This section follows a search for the biaxial strain in the (110) plane that brings the volume per atom of YSc2InN4 (I-4m2) to 12.553 Å³, with a tolerance of 0.030 Å³, based on PBE runs in VASP 6.6.1. Runs are available at -1.2, 0, +1.2 and +2.4 % and at no other settings, which means the setting in question can only be one of these.

A first calculation at 0 % yields 12.775 Å³. It is known that stretching a crystal usually gives it more volume. With the current value too high, this pointed the search toward -1.2 %, and the run there gave 12.556 Å³. The result is within the tolerance of the target, which concludes the search.